For Y (hcp), we search for the isotropic strain that gives a shortest interatomic distance of 3.42 Å, with a tolerance of 0.01 Å. The calculations use PBEsol in the unnamed plane-wave code. You can pick from -3, -2.5, -2, -1.5, -1, -0.5, 0, +0.5, +1, +1.5, +2, +2.5 and +3 %, and no other settings are possible for the runs.

The first setting is 0 %, which gives 3.49 Å. A value that is too high has to be corrected, and because stretching the lattice lengthens the bonds, the correction means going to -1.5 %. That run gives 3.44 Å. From the last two runs, a linear estimate puts the target at roughly -2.10 %. We run at -2 %, as close as we can get, and obtain 3.42 Å. The result lies within the tolerance, which completes the search.